The question for this entry: at which biaxial strain in the (001) plane does the in-plane stress of YSc2Al3N6 (C2/m) reach −4.6 GPa, within 0.9 GPa? We answer it with PET-OMAD-S calculations in UPET. The setup allows runs at -2, -1, +1 and +2 % and at nothing in between.

A first calculation at −2 % yields −10.0 GPa. The current result is too low. It helps to recall that more stretching needs more tensile stress. Following that, we moved to −1 %, with a result of −4.8 GPa. That meets the target of −4.6 GPa within the tolerance, so no further runs are needed.